# Finding a crystal with a chosen minimum direct gap among crystals that contain sulfur

The aim is to find which of 11 crystals that contain sulfur has a minimum direct gap of 0.80 eV to within 0.07 eV. Candidates are taken one at a time and calculated with revTPSS in VASP 6.6.1. We took the structures as relaxed with PBEsol and did not relax them again.

Each candidate's mean atomic mass is already available and is shown in the table.

<table>
<tr><th>candidate</th><th>mean atomic mass (u)</th></tr>
<tr><td>Nb2B2SO7 (Cm)</td><td>29.3</td></tr>
<tr><td>ZnCd3SeS3 (R3m)</td><td>72.2</td></tr>
<tr><td>CaMgSO (R3m)</td><td>28.1</td></tr>
<tr><td>AlGa2InS6 (R3)</td><td>47.4</td></tr>
<tr><td>Zn2SeS (Cm)</td><td>60.4</td></tr>
<tr><td>Zn2Pb3Se2S3 (R3m)</td><td>100.6</td></tr>
<tr><td>CuBS2 (I-42d)</td><td>34.6</td></tr>
<tr><td>HfSnS4 (Pmmn)</td><td>70.9</td></tr>
<tr><td>FeTeS (Pmn2_1)</td><td>71.8</td></tr>
<tr><td>SrMgSO (R3m)</td><td>40.0</td></tr>
<tr><td>ZnHgS2 (P6_3mc)</td><td>82.5</td></tr>
</table>

In crystals that contain sulfur, as earlier results show, the minimum direct gap mostly decreases as the mean atomic mass becomes higher. This served as our guide in the search.

Our first candidate, AlGa2InS6, gives a minimum direct gap of 1.54 eV. Too high, so we move to a higher mean atomic mass. The candidate ZnCd3SeS3 has 72.2 u and gives 1.27 eV. The result is above the target. We therefore pick ZnHgS2, whose mean atomic mass is higher at 82.5 u, and obtain 0.59 eV. The search is stopped at this point. Taken together, the results and the search rule place the mean atomic mass of the wanted crystal between 72.2 u and 82.5 u, with 0.80 eV as the aim. No untried candidate has a mean atomic mass inside that interval. The nearest value we obtained was 0.59 eV, for ZnHgS2.